This search concerns AlGa2AsN4 (P-4m2). We want its mean nearest-neighbour distance to come to 1.939 Å, within 0.002 Å, by choosing the pressure. Each setting is calculated with PBEsol in Quantum ESPRESSO 7.5. Settings in between cannot be run. The allowed settings are 0, 3, 6, 9 and 12 GPa.

We begin with 9 GPa. This gives 1.928 Å. The result so far is too low. We know that pressure usually brings the atoms closer together. So the next run uses 6 GPa. It gives 1.938 Å. This result matches 1.939 Å within the tolerance. So the search is complete.